### Searching crystals of two elements for a target density

To identify which of 12 crystals of two elements has a density of 1.490 g/cm³ within 0.300 g/cm³, we calculate the candidates one at a time with PBE in VASP 6.6.1.

The table below lists the mean atomic mass of each candidate, which is known beforehand.

```
candidate   structure  mean atomic mass (u)
AlO4            F-43m                 18.20
SrLi3        P6_3/mcm                 27.11
Sn2Se          P4/nmm                105.46
NaH            P4/nmm                 12.00
TeSe3          I4/mmm                 91.13
AuBr6          P6/mmm                 96.63
PbS2           rutile                 90.44
SiN          P6_3/mmc                 21.05
ZnTl2          P4/nmm                158.05
BBi3       Cu3Au type                159.44
AlRu             R-3m                 64.03
CoO          wurtzite                 37.47
```

Earlier results for crystals of two elements show that those with a higher mean atomic mass mostly have a higher density, and this trend guides the choice among the candidates.

The search begins with ZnTl2, which yields 9.523 g/cm³. Being above the target, this points to a crystal with a lower mean atomic mass, and NaH, at 12.00 u, yields 1.412 g/cm³. We reach the target with NaH, at 1.412 g/cm³, after two runs in total.